## Searching among crystals of space group P1 for a crystal with a target minimum optical phonon frequency

Which of 11 crystals of space group P1 has a minimum optical phonon frequency of 17.48 cm⁻¹, within 2.00 cm⁻¹? The minimum optical phonon frequency is calculated for one candidate at a time with PET-MAD-S 1.6 in UPET 0.3.1.

Before the search starts, the mean nearest-neighbour distance of the candidates is already available from earlier calculations. The values are collected here.

```
candidate	mean nearest-neighbour distance (Å)
Si10Ge5C	2.2311
ZnAu2GeTe2Se2	2.4710
AlInCu2SeS3	2.3221
Zn2Pb2SbAsP2	2.4803
ZrW3O8	2.0152
Li2ZnGeTe2Se2	2.4906
Zn2Sn2SbAsP2	2.4619
Hg2GeSnBi3P	2.5993
Zn2Ge2SbAsP2	2.4000
ZnCu2GeTe2Se2	2.4559
Zn2Si2SbAsP2	2.3444
```

The choice of candidates is guided by a trend seen in earlier results for crystals of space group P1: where the mean nearest-neighbour distance is larger, the minimum optical phonon frequency is mostly lower. ZnCu2GeTe2Se2 is calculated first, and its minimum optical phonon frequency is 56.89 cm⁻¹. Since the value is too high, the next crystal should have a larger mean nearest-neighbour distance. The choice is Li2ZnGeTe2Se2, at 2.4906 Å, and it yields 52.18 cm⁻¹. Because the last result exceeds the target, Hg2GeSnBi3P is taken next for its larger mean nearest-neighbour distance of 2.5993 Å. Its result is 17.23 cm⁻¹. This value satisfies the tolerance, and the search among the crystals stops with this one.